Selecting one of the crystals that contain scandium by its band gap

The search looks among 10 crystals that contain scandium for one with a band gap of 0.7 eV, within 0.1 eV. Each candidate is calculated in turn with LDA in VASP. The geometries come from an earlier relaxation with PBE.

For all candidates, the mean atomic mass is known in advance. The values are as follows.

```
candidate            mean atomic mass (u)
Y4MgScIr2 (R-3m)                   101.17
Y3Sc2InN6 (P3m1)                    46.29
ScNbPb2O6 (Pmm2)                    64.83
Sc5FeSb3 (P6_3/mcm)                 71.77
ScTaGe4 (F222)                      86.07
Sc4GeSnTe8 (C222)                   99.43
Sc2AlInN4 (I-4m2)                   35.97
Y2ScInN4 (I-4m2)                    49.20
Sr4ScNbO8 (C2/m)                    44.02
Sc2InN3 (C2/m)                      41.13
```

Earlier results for crystals that contain scandium show that those with a higher mean atomic mass mostly have a smaller band gap. This trend guided the choice of candidates.

The search starts with ScTaGe4. The result is 0.0 eV.

The value is too low. The search moves to a lower mean atomic mass. Sc5FeSb3, with 71.77 u, gives 0.0 eV.

The result is too low. The next crystal, Y2ScInN4, has a lower mean atomic mass of 49.20 u. It yields 0.7 eV.

This crystal is therefore the one sought.